This entry determines, by PBE calculations in VASP, the share of Te replaced by S at which CdTe (zinc blende) attains a bulk modulus of 38.94 GPa within 0.90 GPa. Calculations can be done at 0, 25, 50, 75 and 100 % and at no other settings.

The run at 0 % comes first and gives 35.40 GPa.
The first run used a setting at one end of the available range, and its result was too low. Only the settings on one side of it are left, so I run 50 % next. It gives 42.97 GPa.
On a straight line through the last two runs the target lies at about 23 %, so I go to 25 %, the nearest setting on offer. It gives 38.87 GPa.
With this value inside the tolerance, the search is complete after three runs.